## The share of Mg replaced by Zn at which MgTe (NiAs type) reaches a target density

For MgTe (NiAs type), we search for the share of Mg replaced by Zn that gives a density of 5.241 g/cm³ within 0.100 g/cm³. The calculations use PBEsol in the unnamed code. Only the settings 0, 16.7, 50, 83.3 and 100 % are open to calculation.

Our first run uses 100 % and returns 7.013 g/cm³. A first result above the target at the outermost setting leaves only one direction open. The search therefore turns to 50 % and finds 5.869 g/cm³. From a linear estimate through the last two runs, the target lies at about 23 %. The closest setting we can use is 16.7 %, which gives 5.208 g/cm³. This is close enough to the target of 5.241 g/cm³, which ends the search after three runs.

All runs discussed above appear below, listed in the order in which they ran.

```
share replaced (%)  density (g/cm³)
100                           7.013
50                            5.869
16.7                          5.208
```